### Setting the minimum direct gap of MgS2 (R-3m) through the choice of thickness of a film with (11-20) faces

Using CP2K with LDA, we change the thickness of a film with (11-20) faces for MgS2 (R-3m) until its minimum direct gap lies within 0.01 eV of 1.18 eV. Structures were relaxed beforehand with r2SCAN. Calculations are limited to the settings 3.9, 5.9, 7.9 and 9.8 Å.

We start at 3.9 Å and obtain 1.74 eV. The first run used an end setting of the range and its result was too high, so only settings on one side remain. The next is 5.9 Å, which gives 1.18 eV. The result is close enough to 1.18 eV, and the search ends here.